**Searching among crystals that contain aluminium for a chosen formation energy**

We look for a crystal with a formation energy of −2.260 eV/atom, within 0.020 eV/atom, among 9 crystals that contain aluminium, calculating one candidate after another with LDA in CP2K.

Previous calculations supply the mean nearest-neighbour distance of all the candidates, gathered in the table below.

| candidate | mean nearest-neighbour distance (Å) |
|---|---|
| AlGaAsP (Pm) | 2.37 |
| Al4InSb5 (R3m) | 2.65 |
| Al4N3F3 (C2) | 1.86 |
| AlGaBP3 (Cm) | 2.11 |
| Al2SbAs (P3m1) | 2.50 |
| Al3Sb2P (Imm2) | 2.45 |
| Al2GaInSb4 (Pm) | 2.65 |
| Sc3AlGa4As8 (Pm) | 2.46 |
| AlGaPN (Pmn2_1) | 2.01 |

Earlier results for crystals that contain aluminium show that those with a larger mean nearest-neighbour distance mostly have a higher formation energy as well, which helps to guide the choice.

First up is AlGaPN: its formation energy comes out at −0.598 eV/atom.

The last result is too high. Going to a smaller mean nearest-neighbour distance means Al4N3F3, with 1.86 Å, and its result is −2.266 eV/atom.

With that result, the search has found its crystal, after two runs.